A worked example: the minimum direct gap of Li2S (antifluorite) as a function of the biaxial strain in the (110) plane

The task: find the biaxial strain in the (110) plane at which Li2S (antifluorite) has a minimum direct gap of 4.416 eV, give or take 0.020 eV. Calculations with r2SCAN, run in GPAW, will answer it. Keep in mind that runs can only be done at the following settings: 0, +1.2, +2.4 and +3.6 %.

As a first run, we take 0 %. This gives 4.871 eV.

Because we started at an extreme setting and the result was too high, there is only one direction left to go. Next comes +1.2 %, which gives 4.723 eV.

From the last two runs, a linear estimate puts the target at roughly +3.7 %. We take +3.6 %, the nearest available setting, and obtain 4.408 eV.

Since this lies within the tolerance, no further runs are needed.